This section searches 11 crystals that contain ruthenium for one with a Fermi velocity of 3.61 ×10⁵ m/s. A deviation of 0.10 ×10⁵ m/s is allowed. Each candidate is calculated separately with LDA in SIESTA 5.4.2. The atomic positions and cells were relaxed with PBE beforehand. The mean atomic mass does not need to be calculated. The table lists it for every candidate.

```
candidate         mean atomic mass (u)
PtRu2 (Immm)                       132
TaNbRu2 (I4/mmm)                   119
IrRu (P4/mmm)                      147
CoNi2Ru (Cmmm)                      69
IrRu3 (R-3m)                       124
Co2IrRu (P4/mmm)                   103
RuMo2 (fluorite)                    98
TiAlNiRu (P4mm)                     59
Co2AgRu (P3m1)                      82
NiCuRu (P3m1)                       74
RhRu3 (R-3m)                       102
```

The choice of candidate follows earlier results. For crystals that contain ruthenium, the mean atomic mass and the Fermi velocity mostly rise together.

The first candidate is PtRu2. Its Fermi velocity comes out as 4.67 ×10⁵ m/s.

The value lies above the target. A crystal with a lower mean atomic mass is therefore next. This is Co2IrRu, at 103 u. The result is 3.61 ×10⁵ m/s.

This crystal meets the target. No further candidates need to be checked.